Crystal selection by longitudinal speed of sound among crystals that contain lanthanum

Objective: identify which of 11 crystals that contain lanthanum has a longitudinal speed of sound of 5.463 km/s, within 0.080 km/s. The longitudinal speed of sound is calculated for one candidate at a time with PET-OMAD-S in UPET. Values of volume per atom for all candidates are available from earlier calculations and are given in the table.

<table>
<tr><th>candidate</th><th>volume per atom (Å³)</th></tr>
<tr><td>La2SeS (P4/mmm)</td><td>25.8</td></tr>
<tr><td>LaScAs2 (P4/mmm)</td><td>24.9</td></tr>
<tr><td>LaIr2Si2 (I4/mmm)</td><td>17.3</td></tr>
<tr><td>LaCo2Si2 (I4/mmm)</td><td>15.5</td></tr>
<tr><td>LaHg2 (P6/mmm)</td><td>25.1</td></tr>
<tr><td>La2YS3 (Immm)</td><td>23.0</td></tr>
<tr><td>La4AsP3 (Pm-3m)</td><td>27.5</td></tr>
<tr><td>LaRh2Si2 (I4/mmm)</td><td>17.1</td></tr>
<tr><td>LaSc3P4 (Pm-3m)</td><td>20.6</td></tr>
<tr><td>LaSe (rock salt)</td><td>27.3</td></tr>
<tr><td>LaNi2P2 (I4/mmm)</td><td>14.9</td></tr>
</table>

Earlier results for crystals that contain lanthanum show that those with a larger volume per atom mostly have a lower longitudinal speed of sound. This guides the choice of candidates. Run 1, LaIr2Si2: 5.110 km/s. The value is too low. LaNi2P2, with its smaller volume per atom of 14.9 Å³, is calculated next and yields 5.438 km/s. This crystal is the one sought, and the search ends.